Here the share of W replaced by In is varied until the calculated density of W (bcc) lies within 0.6 g/cm³ of 10.4 g/cm³. All runs use PBE in VASP. Runs are possible only at the following settings: 0, 25, 50, 75 and 100 %.

The initial run is made at 25 % and returns 16.1 g/cm³.

Because the result is too high and one run cannot tell which way to go, 0 % is tried as a second setting, giving 18.9 g/cm³.

The linear estimate from the last two runs is about 76 %. Taking the nearest available setting, 75 %, the calculation gives 10.1 g/cm³.

With this, the target of 10.4 g/cm³ is met within the tolerance, and no further runs are needed.